**Search among crystals of space group Cm that contain phosphorus for a target band gap**

We searched 14 crystals of space group Cm that contain phosphorus for one with a band gap of 0.512 eV (within 0.060 eV). Candidates were calculated one after another with PBE in CP2K 2026.2. The structures used here had been relaxed beforehand with PBEsol.

The table below gives the known mean atomic mass of each candidate.

| candidate | mean atomic mass (u) |
|---|---|
| Ta2Nb2SbAs4P3 | 89 |
| Ga2Sb2As3P | 80 |
| Al4Ga3As5P2 | 54 |
| Al3Ga2P4N | 36 |
| Ga7As3P4 | 60 |
| In6AsP5 | 77 |
| Al7As3P4 | 38 |
| GaIn7Sb7P | 110 |
| Al2In3SbP4 | 64 |
| In7As3P4 | 82 |
| TaNb2P3 | 77 |
| Al3GaAsP3 | 40 |
| AlIn2Sb2P5 | 66 |
| TaNbP2 | 84 |

The choice followed earlier results for crystals of space group Cm that contain phosphorus, in which a higher mean atomic mass was mostly accompanied by a smaller band gap.

1. First calculated was Ga7As3P4, with a band gap of 1.176 eV.
2. The value was above the target. We moved to a higher mean atomic mass and took In7As3P4 (82 u), which gave 0.183 eV.
3. The value was below the target. We moved to a lower mean atomic mass and took In6AsP5 (77 u), which gave 0.503 eV.

So this was the crystal in question, found after three runs.